This part of the work searches over pressure for LaZn (CsCl type) until its Fermi velocity matches 4.7 ×10⁵ m/s to within 0.1 ×10⁵ m/s, using LDA calculations in FLEUR MaX-R8.1. The crystal structures were relaxed beforehand with PBEsol. Only 0, 2, 4 and 6 GPa are open to us as settings for the runs.

At 6 GPa, the starting point, the result is 4.9 ×10⁵ m/s.

A value that is too high from the very end of the range narrows things down to one side. Our next run therefore used 4 GPa, and it returned 4.7 ×10⁵ m/s.

This is close enough to the target of 4.7 ×10⁵ m/s, and we stop after two runs.